Among 14 molybdenum-doped crystals that contain nitrogen, one was sought whose change in volume per atom came to −0.591 %, to within 0.070 %. The candidates were calculated one by one with PBEsol, using the unnamed plane-wave code. Previous calculations supplied the distance to the site's neighbours of all candidates, which are set out in the following table.

```json
[
  {"candidate": "HfTaCN", "crystal structure": "Cm", "defect": "Mo-doped, cell of 24 atoms", "mean distance to neighbours (Å)": 2.1976},
  {"candidate": "ZrHf2CN2", "crystal structure": "I4/mmm", "defect": "Mo-doped, cell of 30 atoms", "mean distance to neighbours (Å)": 2.2603},
  {"candidate": "Zr3HfCN3", "crystal structure": "Pmmm", "defect": "Mo-doped, cell of 32 atoms", "mean distance to neighbours (Å)": 2.2952},
  {"candidate": "Zr3NbC2N2", "crystal structure": "R-3m", "defect": "Mo-doped, cell of 32 atoms", "mean distance to neighbours (Å)": 2.2322},
  {"candidate": "TiW2CN2", "crystal structure": "P-6m2", "defect": "Mo-doped, cell of 24 atoms", "mean distance to neighbours (Å)": 2.1621},
  {"candidate": "HfTi3CN3", "crystal structure": "R3m", "defect": "Mo-doped, +4.5% biaxial strain in the (0001) plane, cell of 32 atoms", "mean distance to neighbours (Å)": 2.2226},
  {"candidate": "ZrTi4N5", "crystal structure": "I4/m", "defect": "Mo-doped, cell of 40 atoms", "mean distance to neighbours (Å)": 2.1853},
  {"candidate": "ZrHfTi2N4", "crystal structure": "C2/m", "defect": "Mo-doped, cell of 32 atoms", "mean distance to neighbours (Å)": 2.2039},
  {"candidate": "HfWN2", "crystal structure": "P-6m2", "defect": "Mo-doped, cell of 36 atoms", "mean distance to neighbours (Å)": 2.1596},
  {"candidate": "HfTi2CN2", "crystal structure": "Imm2", "defect": "Mo-doped, cell of 30 atoms", "mean distance to neighbours (Å)": 2.2060},
  {"candidate": "Zr2HfTiN4", "crystal structure": "P2/m", "defect": "Mo-doped, cell of 32 atoms", "mean distance to neighbours (Å)": 2.2483},
  {"candidate": "Zr5C3N2", "crystal structure": "R-3m", "defect": "Mo-doped, cell of 30 atoms", "mean distance to neighbours (Å)": 2.2676},
  {"candidate": "Ta3CN2", "crystal structure": "R32", "defect": "Mo-doped, cell of 24 atoms", "mean distance to neighbours (Å)": 2.2139},
  {"candidate": "TaNb5N6", "crystal structure": "Cm", "defect": "Mo-doped, cell of 36 atoms", "mean distance to neighbours (Å)": 2.1709}
]
```

In choosing among the candidates, use was made of earlier results for molybdenum-doped crystals that contain nitrogen: those with a larger distance to the site's neighbours had mostly shown a smaller change in volume per atom.

1. For Mo-doped ZrTi4N5, the first candidate, the change in volume per atom was 0.242 %.
2. The value lay above the target. The next candidate therefore had a larger distance to the site's neighbours: Mo-doped Zr3NbC2N2, with 2.2322 Å, which gave −0.574 %.

With this, the crystal in question had been found, and the search concluded.